The question was which of 9 crystals that contain zirconium had a maximum zone-centre phonon frequency without LO shift of 776.30 cm⁻¹, within 20.00 cm⁻¹. The maximum zone-centre phonon frequency without LO shift was calculated with PBEsol in the unnamed code, one candidate at a time. For every candidate, the mean atomic mass had been known beforehand. The values are given below.

| candidate | mean atomic mass (u) |
|---|---|
| ZrHf2TiO8 (P-42m) | 52.01 |
| ZrHfN (Cmmm) | 94.57 |
| SrCaZr2O6 (Fm-3m) | 40.61 |
| Zr2PC (P-3m1) | 56.36 |
| ZrTaCu2 (P-6m2) | 99.82 |
| ZrTiGe (P4/nmm) | 70.57 |
| Zr2TiAl (P4/mmm) | 64.32 |
| ZrHf2NbN4 (I-4m2) | 74.64 |
| ZrCdN2 (P3m1) | 57.91 |

Previous results had indicated that, among crystals that contain zirconium, a higher mean atomic mass usually meant a lower maximum zone-centre phonon frequency without LO shift, and candidates were chosen with this in view.

1. The search began with ZrTaCu2, which gave 210.81 cm⁻¹.
2. This was too low, so a crystal with a lower mean atomic mass was taken next: Zr2PC, whose mean atomic mass was 56.36 u. It gave 516.90 cm⁻¹.
3. Since the result was too low, the search moved to SrCaZr2O6, a crystal with a lower mean atomic mass of 40.61 u. Its value was 866.99 cm⁻¹.
4. A straight line through the last two results put the target at a mean atomic mass of about 44.69 u. Of the candidates left, ZrHf2TiO8 came nearest, at 52.01 u, and it gave 728.54 cm⁻¹.

After four runs, the search was brought to a close with no crystal found. The results gathered up to that point, read according to the guiding rule, placed the mean atomic mass of the sought crystal between 40.61 u and 52.01 u. No remaining candidate had a value in that interval, and the closest result had been 728.54 cm⁻¹ for ZrHf2TiO8.